**Tuning the band gap of Ga3InSbP3 (Pmm2) by strain along [100] under uniaxial stress**

Calculations with r2SCAN in VASP were used to determine the strain along [100] under uniaxial stress for which Ga3InSbP3 (Pmm2) reaches a band gap of 0.211 eV, within 0.010 eV. Each structure was first relaxed with PBE, and these calculations started from the result. The available runs are restricted to -2.4, 0, +1.2 and +2.4 %, and intermediate settings were not computed.

The first run, at 0 %, gives 0.151 eV. As the result is too low and the direction is not yet known, a second run at -2.4 % followed, giving 0.000 eV.

The last two runs, joined by a straight line, suggest roughly +1.0 %, and the nearest setting we could use, +1.2 %, yields 0.214 eV. This is within the tolerance, which ends the search after three runs.

All of these runs are collected in the following table in the order in which they were carried out.

| strain (%) | band gap (eV) |
|---|---|
| 0 | 0.151 |
| -2.4 | 0.000 |
| 1.2 | 0.214 |